Status of the search among crystals of space group R-3m for a wanted minimum direct gap

My aim is a crystal among 11 crystals of space group R-3m with a minimum direct gap of 0.597 eV, give or take 0.100 eV. I run LDA calculations in FLEUR for one candidate after another. For the structures I used geometries previously relaxed with r2SCAN+D3(BJ).

For every candidate I already have the mean atomic mass, given in this table.

| candidate | mean atomic mass (u) |
|---|---|
| Bi2Te2Se | 150 |
| MgTe | 76 |
| CdCl2 | 61 |
| ZnBr2 | 75 |
| HgBr2 | 120 |
| CdBr2 | 91 |
| La2GeBr2 | 102 |
| Bi2Se3 | 131 |
| Bi2S3 | 103 |
| Tl2O | 142 |
| Bi2Te2S | 141 |

Among crystals of space group R-3m, earlier results show that a higher mean atomic mass mostly goes with a smaller minimum direct gap. I let this guide which candidate to try.

Starting with MgTe, I get 1.976 eV for the minimum direct gap. Since the result is too high, I moved to Bi2S3, whose mean atomic mass is higher at 103 u. The result is 0.597 eV. I therefore ended the search here, since this is the crystal I set out to find.